# Search over strain along [100] under uniaxial stress for a target volume per atom of Fe4CoPt5 (P4/mmm)

Calculations with PET-OMat-S in UPET were used to find the strain along [100] under uniaxial stress giving Fe4CoPt5 (P4/mmm) a volume per atom of 12.98 Å³, within 0.01 Å³. Runs were possible only at the following settings: -2.25, -1.5, -0.75 and 0 %.

The run at 0 % came first and gave 13.02 Å³. The result up to this point was too high, and stretching a crystal usually gives it more volume. The search therefore went on with -1.5 %, which gave 12.93 Å³. A straight line through the last two runs reached the target at about -0.67 %. The nearest setting available, -0.75 %, gave 12.98 Å³. With this the target was reached within the tolerance. The search took three runs in total.